Which of the crystals that contain iron has the wanted formation energy?

Among 11 crystals that contain iron, one with a formation energy of -0.3883 eV/atom, within 0.0800 eV/atom, is wanted. The calculations are done with PBEsol in the unnamed plane-wave code, candidate by candidate. The table below lists the mean atomic mass of each candidate, which is already known.

| candidate | structure | mean atomic mass (u) |
|---|---|---|
| TiFeCoO5 | Amm2 | 30.33 |
| Fe2Si | P6_3/mmc | 46.59 |
| FeNi | P4/mmm | 57.27 |
| FeCO3 | R-3c | 23.17 |
| Fe4CoPt5 | P4/mmm | 125.77 |
| Y2AlFe2Sb | Amm2 | 73.04 |
| FeSbTeC | Pmn2_1 | 79.30 |
| FeHg13 | C2/m | 190.25 |
| TiFeNiO5 | Amm2 | 30.30 |
| FeNiAu2 | P4/mmm | 127.12 |
| Fe3Ni4Pt | I4/mmm | 74.67 |

Earlier results for crystals that contain iron show that those with a higher mean atomic mass mostly have a higher formation energy. We use this to guide the choice of the next candidate.

We begin with FeNi. Its formation energy comes out as -0.0543 eV/atom. Too high. The next choice is TiFeNiO5, with a lower mean atomic mass of 30.30 u, and it yields -1.7609 eV/atom. The linear estimate from the last two results is a mean atomic mass of about 51.99 u. The closest remaining candidate is Fe2Si, with 46.59 u, and it yields -0.3443 eV/atom. The search ends here, as this crystal matches what we were looking for.